## Exercise: screening crystals of space group Pm for a target volume per atom

Problem: which of 11 crystals of space group Pm has a volume per atom of 27.45 Å³, within 0.60 Å³? We calculate the volume per atom one candidate at a time, with PBEsol in VASP. We already have the mean atomic mass for each crystal. It is shown in the table.

| candidate | mean atomic mass (u) |
|---|---|
| ZrTi2Pb3O9 | 63.50 |
| Li2H2SO | 10.66 |
| AlGaInP3 | 50.74 |
| ZrTi2PtSi4 | 61.80 |
| MgZn7Te8 | 93.92 |
| Ni8Si5Ge3 | 51.74 |
| Na5In3O4 | 43.62 |
| Co2PtRuSi4 | 65.79 |
| Al2GaIn5Sb2P6 | 70.45 |
| Sn2Pb6TeSe7 | 135.06 |
| PtIr3Ge4 | 132.78 |

We can use a trend found in earlier results for crystals of space group Pm. In these crystals, the volume per atom is mostly larger where the mean atomic mass is higher. That guides our choice.

We start with Ni8Si5Ge3. The calculation gives 12.30 Å³. The last result lies below the target. We pick Sn2Pb6TeSe7, since its mean atomic mass of 135.06 u is higher. Its result is 28.49 Å³. From the last two points, a straight line predicts a mean atomic mass of roughly 129.71 u. The nearest remaining crystal is PtIr3Ge4, with 132.78 u. It yields 15.58 Å³. Step one is to fix the range. By the search rule and the results so far, the mean atomic mass of the wanted crystal lies between 132.78 u and 135.06 u. Step two is to compare the untried candidates with this range. No candidate falls within it. The closest result stays with Sn2Pb6TeSe7, at 28.49 Å³.